The task is to find which of 10 crystals that contain cadmium has a density of 5.7 g/cm³, within 0.1 g/cm³. The density is calculated for one candidate at a time, with PET-OMat-S+D3(BJ) in UPET 0.3.1. Known values of the mean atomic mass for the candidates are these.

```
candidate	mean atomic mass (u)
ZnCd2S3 (C2)	64.40
Be3CdS4 (P3m1)	33.46
CdHgTeS (R3m)	118.16
Cd3TeSeS (P3m1)	95.98
CdSnO3 (R-3)	55.82
CdS (NiAs type)	72.23
MgCdBr2Cl2 (Cm)	61.24
Mg3CdS4 (P3m1)	39.20
Cd6Te2SeS3 (P31m)	92.07
CdHgSeS (P3m1)	106.01
```

Earlier results cover crystals that contain cadmium. In them, a higher density usually accompanies a higher mean atomic mass. That trend guides which candidate comes next.

A first calculation for Mg3CdS4 gives 2.8 g/cm³. That is too low. The next candidate has a higher mean atomic mass. It is CdHgSeS, with a mean atomic mass of 106.01 u. It gives 6.4 g/cm³. Drawn straight through the last two results, the line meets the target near 93.02 u in mean atomic mass. Cd6Te2SeS3 comes nearest of the rest, at 92.07 u. The value is 5.3 g/cm³. A straight line through the last two results puts the target at a mean atomic mass of about 97.14 u. Of the remaining candidates, Cd3TeSeS comes nearest, at 95.98 u. It gives 5.4 g/cm³. The search ends without a match. The results so far and the search rule put the wanted mean atomic mass between 95.98 u and 106.01 u. No untried candidate falls in that range. The closest result came from Cd3TeSeS, at 5.4 g/cm³. The search took four runs.